At which biaxial strain in the (11-20) plane does the mean nearest-neighbour distance of VMoC (P3m1) come to 2.0590 Å, within 0.0004 Å? This is answered by rev-vdW-DF2 calculations carried out in CP2K. Calculations can be carried out only at -1, -0.5, 0, +0.5 and +1 %.

The calculation at 0 % yields 2.0580 Å. It is known that stretching a crystal usually moves its atoms apart. With the current value too low, +1 % was therefore chosen next, and 2.0603 Å was obtained. The linear estimate based on the last two runs is +0.43 %. Taking the nearest available setting, +0.5 %, yields 2.0591 Å. The target of 2.0590 Å is thus met within the tolerance, and the search is concluded after three runs.